The lattice parameter a of Ga2AsN (P-4m2) is to be brought to 3.570 Å (tolerance 0.003 Å) by varying the share of Ga replaced by Al. Each run uses PBEsol in VASP 6.6.1. The calculations can be done at 0, 25, 50, 75 and 100 % and at no other settings.

Starting at 100 %, the result is 3.510 Å.
The starting setting was the end of the available range, and its value was too low. The search can move in one direction only. Next: 75 %, giving 3.546 Å.
Straight-line estimate: 58 %. Next run at the nearest available setting, 50 %. Result 3.570 Å.
That meets the target 3.570 Å within tolerance. Search stopped after three runs.